The question here is which biaxial strain in the (001) plane brings the band gap of KNa2Sb (Heusler) to 1.446 eV, within 0.010 eV. I ran G0W0@PBE in VASP 6.6.1 to find it. I used structures relaxed with PBEsol as input for these calculations. The available runs cover -1.6, -0.8, 0, +0.8 and +1.6 % and nothing in between.

My first calculation is at 0 %. It gives 1.590 eV. The result lies above the target. I do not yet know which way to go, so I try +1.6 %, which gives 1.452 eV. That is close enough, so no further runs were needed.